### Matching the density of CaIn2 (P6_3/mmc) to a goal through the biaxial strain in the (0001) plane

The question here is at which biaxial strain in the (0001) plane the density of CaIn2 (P6_3/mmc) reaches 5.33 g/cm³, within 0.02 g/cm³. We answer it with MACE-MPA-0 calculations in MACE 0.3.16. The available settings are limited to -2.4, -1.2, 0, +1.2 and +2.4 %.

Our first try is at 0 %, which gives 5.49 g/cm³. Our current value is too high, and stretching a crystal usually lowers its density. The search therefore moves to +2.4 %, which gives 5.32 g/cm³.

That is within the tolerance, so the search ends here. Between the runs, the value would pass exactly 5.33 g/cm³ at about +2.26 %, judging by interpolation.